The target is a volume per atom of 24.22 Å³ (within 0.30 Å³) for SiSn (zinc blende). Calculations with r2SCAN in VASP 6.6.1 locate the required share of Sn replaced by Ge. Within this study, simulations are restricted to 0, 25, 50, 75 and 100 %.

At 100 %, the initial calculation yields 21.30 Å³. With the first run at an extreme setting falling short of the target, the search continues only toward the remaining side. At 75 %, the value is 22.72 Å³.

Next comes 50 %, the setting closest to the linear estimate of about 49 %. It gives 24.16 Å³. The result agrees with the target of 24.22 Å³ within the tolerance, and the search is complete.